**HfSn3O8 (P-42m): density against pressure**

At what pressure does the density of HfSn3O8 (P-42m) equal 8.22 g/cm³ to within 0.01 g/cm³? This is determined by SCAN calculations in VASP 6.6.1. Runs can be performed at 0, 2, 4 and 6 GPa, and at no other setting.

Starting at 4 GPa, the result is 8.39 g/cm³. The current result is too high, and pressure raises the density. The search therefore moves to 0 GPa. Result: 8.22 g/cm³. With this result the target of 8.22 g/cm³ is reached within the tolerance, and the search stops.